To find the pressure that gives CsO2 (I4/mmm) a mean nearest-neighbour distance of 1.8212 Å within 0.0040 Å, I ran a series of PBEsol calculations with GPAW 26.7.0. I could run the calculations only at the following settings: 0, 2, 4 and 6 GPa.

I began at 2 GPa, which gave 1.8294 Å. It is known that pressure usually brings the atoms closer together. Because the current value was too high, this pointed to 6 GPa as the next setting, and the run there gave 1.7972 Å. Because the target lies between the results for 2 GPa and 6 GPa, the next setting was 4 GPa, giving 1.8115 Å. This search found no suitable setting. For the neighbouring settings 2 GPa and 4 GPa, the results lie on either side of 1.8212 Å, each outside the tolerance. I take 2 GPa, at 1.8294 Å, as the closest, and linear interpolation suggests about 2.9 GPa.